This search concerns GeO2 (rutile): which biaxial strain in the (001) plane brings its minimum direct gap to 1.46 eV, within 0.02 eV? Each run is a calculation with PBEsol in FLEUR MaX-R8.1. Calculations are possible at -1.2, 0, +1.2 and +2.4 % and at no other settings.

Starting at 0 %, the result is 1.56 eV.
The result exceeds the target. To find which way to go, a further run is made at +1.2 %, which gives 1.46 eV.
The result lies within the tolerance of the target value, so the search is complete after two runs.